Among 9 crystals of space group Pmm2, one with a minimum direct gap of 2.8 eV, within 0.1 eV, is sought. The minimum direct gap is obtained with r2SCAN+rVV10 in VASP, one candidate per run. The crystal structures were relaxed with PBE before these calculations.

The mean atomic mass is already known for every candidate and is listed below.

```
candidate   mean atomic mass (u)
Zr3HfO8                    48.35
CdPb3Te3S                 143.61
Ba2TiSnO6                  53.72
BaSrZr2O6                  50.34
BaCaZr2O6                  45.59
BaCaHf2O6                  63.04
ZrTiPb2O6                  64.95
MgCd2SnSe4                 85.46
BaCaTi2O6                  36.91
```

The candidates are crystals of space group Pmm2. For such crystals of space group Pmm2, earlier results link a higher mean atomic mass with a smaller minimum direct gap in most cases. The choice relies on this link.

The first calculation, for BaSrZr2O6, yields a minimum direct gap of 4.0 eV.

Since the value is above the target, a crystal with a higher mean atomic mass is chosen next. This is MgCd2SnSe4 (85.46 u), which gives 1.6 eV.

Fitting a straight line to the last two points gives a target mean atomic mass near 67.90 u. ZrTiPb2O6, with 64.95 u, is the nearest candidate left and gives 2.8 eV.

The value falls inside the tolerance. This is the crystal the search was for.